rVV10 calculations with the unnamed plane-wave code locate the biaxial strain in the (100) plane giving Ti3NbO8 (P2/m) a volume per atom of 11.22 Å³ (tolerance 0.03 Å³). The accessible settings are restricted to -3, -1.5, 0, +1.5 and +3 %.

The run at +3 % returns 11.34 Å³. The current value is too high, and stretching a crystal usually gives it more volume. The search therefore moves to +1.5 %, with 11.22 Å³. With this result within tolerance, the search for 11.22 Å³ ends.